Tuning the energy above the undeformed crystal of Mg2Ge (antifluorite) by shear strain ε_xy

This entry determines the shear strain ε_xy at which the energy above the undeformed crystal of Mg2Ge (antifluorite) reaches 3.2 meV/atom, within 0.2 meV/atom, using PBE calculations in the unnamed plane-wave code. Runs exist for +0.57, +0.86, +1.14, +1.43, +1.71 and +2 % only.

Starting at +2 % yields 4.5 meV/atom.
Given that the energy rises as the crystal is deformed further, and that the present result is too high, the search continues with +1.14 %. The value there is 1.5 meV/atom.
The target now lies between the results at +1.14 % and +2 %, so the next run is at +1.71 %, between them. It gives 3.3 meV/atom.
Here the result is close enough to 3.2 meV/atom to fall within the tolerance, which ends the search.